**Which of the crystals that contain sulfur has the wanted band gap**

To find which of 10 crystals that contain sulfur comes within 0.10 eV of a band gap of 3.46 eV, I ran PBEsol+SOC in GPAW for one candidate at a time. The geometries come from a prior relaxation with r2SCAN.

Each candidate's mean atomic mass is known beforehand and listed here.

| candidate | structure | mean atomic mass (u) |
|---|---|---|
| PtS | P4_2/mmc | 113.57 |
| NaAlS2 | I-42d | 28.52 |
| AlAuS2 | I-42d | 72.02 |
| V3Ag2TeS6 | P-62m | 57.38 |
| NaAuH2S2 | Pm | 47.68 |
| LiAlS2 | I-42d | 24.51 |
| LiAuH2S2 | Pm | 45.01 |
| SrCa2S3 | P-3m1 | 43.99 |
| CdSnS2 | P4/mmm | 73.81 |
| NbCu3S4 | I-42m | 51.47 |

Earlier results for crystals that contain sulfur show that those with a higher mean atomic mass mostly have a smaller band gap. I used this to choose the candidates.

The search begins with PtS, whose band gap is 0.27 eV. That is too low, so the next candidate has a lower mean atomic mass: NbCu3S4, at 51.47 u. It gives 0.30 eV. The value is too low, so a lower mean atomic mass is needed. LiAlS2, at 24.51 u, gives 3.41 eV. This crystal is the one being sought, so the search ends after three runs.